At which biaxial strain in the (001) plane does the density of Si3GeSn2N8 (Pm) reach 4.640 g/cm³, within 0.009 g/cm³? This is answered here by calculations with SevenNet-l3i5 in SevenNet. For reference, the available settings are 0, +1.2, +2.4 and +3.6 %, and no others.

We begin at +2.4 %, which gives 4.522 g/cm³.

So far the result is too low, and stretching a crystal usually lowers its density. The search therefore continues with +1.2 %, and the value becomes 4.582 g/cm³.

The last two points define a straight line that meets the target at about 0.0 %. At 0 %, the closest available setting, the value is 4.646 g/cm³.

That is close enough to the target of 4.640 g/cm³, and the search stops here.